This problem asks for the pressure that brings the minimum optical phonon frequency of GaAlAs2 (P3m1) to 52.8 cm⁻¹, within 0.7 cm⁻¹. Each run is a PBEsol calculation in GPAW. The settings for which runs can be made are limited to 0, 2, 4 and 8 GPa. Values between or beyond these cannot be calculated.

The search begins at 0 GPa, where the result is 59.9 cm⁻¹.

The first run, at the extreme setting, gave a value that was too high, which leaves only one direction open. The run at 2 GPa comes next and yields 56.5 cm⁻¹.

Drawing a straight line through the last two points puts the target near 4.2 GPa. The next run is therefore made at 4 GPa, the nearest available setting, and gives 52.8 cm⁻¹.

This lies within the tolerance of the target value, and no further runs are needed.